For ZnSnO3 (R3c), the biaxial strain in the (0001) plane is varied until the band gap comes within 0.010 eV of 0.876 eV, with each setting calculated in the unnamed plane-wave code at the PBE level. Runs are restricted to the settings 0, +1, +2 and +3 %.

At +2 %, a value of 0.966 eV is obtained in the first run.

As the value exceeds the target and the direction of change is not yet known, a further run at +1 % is carried out. It yields 1.042 eV.

A straight line through the last two runs reaches the target at about +3.2 %. The nearest available setting, +3 %, is used next and gives 0.873 eV.

This is within the tolerance around the target of 0.876 eV, and the search is ended after three runs.